We have 14 crystals of space group Fm-3m and want one with a band gap of 3.1 eV, give or take 0.3 eV. The band gap is calculated with PBE0@PBE, using GPAW, for one crystal at a time. The structures used here had already been relaxed with another method, PBE.

For every candidate we already know the mean atomic mass, as the following table shows.

```
candidate,mean atomic mass (u)
Ca2SbPO6,33
K2NbSbO6,39
Ba2LuNbO6,64
Cs2NaYCl6,59
Sr2ZrGeO6,44
Ca2HfSnO6,47
NaZr2BiO6,51
Cs2SiF6,45
Tl3PBr6,112
K2SiF6,24
Cs2AgSbCl6,71
Rb2TeCl6,57
Rb2SiF6,35
Ba2SbPO6,52
```

Earlier results for crystals of space group Fm-3m show that those with a higher mean atomic mass mostly have a smaller band gap. We use this to guide the choice.

We begin with Rb2TeCl6, which gives 4.1 eV. That is too high, so we turn to a crystal with a higher mean atomic mass: Ba2LuNbO6, with 64 u. It gives 5.5 eV. This is a reminder that mean atomic mass is only a guide. The result for Ba2LuNbO6 went the wrong way, and the search goes on. Since we are above the target, we move to a higher mean atomic mass. The candidate is Cs2AgSbCl6 (71 u), and it gives 3.1 eV. That is within the tolerance, so this crystal is the one we wanted.